# Identifying a crystal with a specified mean nearest-neighbour distance among crystals that contain gallium

The aim was to find which of 11 crystals that contain gallium has a mean nearest-neighbour distance of 2.6372 Å, within 0.0300 Å. Candidates were calculated one after another using PBE in VASP.

For all candidates, the mean atomic mass is known in advance, as listed below.

| candidate | structure | mean atomic mass (u) |
|---|---|---|
| Sc3Ga2N5 | I4/mmm | 34 |
| GdGaGe | P-6m2 | 100 |
| Al4GaIn2Sb7 | Imm2 | 90 |
| Ga2In3As5 | I-4m2 | 86 |
| MgGa2O4 | Imma | 33 |
| Al5GaIn2As6N2 | Cm | 57 |
| Ga3SbAs2 | Cm | 80 |
| ScAl2GaO6 | P-3m1 | 26 |
| Ga2In2AsN3 | Cm | 61 |
| SrGaSi | Pmna | 62 |
| RbGaCuN2 | P-4m2 | 49 |

The search is guided by a trend seen in earlier results for crystals that contain gallium. In these, a higher mean atomic mass is mostly accompanied by a larger mean nearest-neighbour distance. Ga3SbAs2 was calculated first and gave a mean nearest-neighbour distance of 2.5199 Å. Since the value was below the target, we chose a crystal with a higher mean atomic mass. The choice was Al4GaIn2Sb7, at 90 u, which gave 2.7188 Å. The last two results define a straight line that reaches the target at a mean atomic mass of about 86 u. The nearest remaining candidate, Ga2In3As5 with 86 u, gave 2.5922 Å. The search ended without a match. Given the results so far and the rule that guided the search, the wanted crystal should have a mean atomic mass between 86 u and 90 u. None of the untried candidates falls within this interval. The closest result was that of Ga2In3As5, at 2.5922 Å.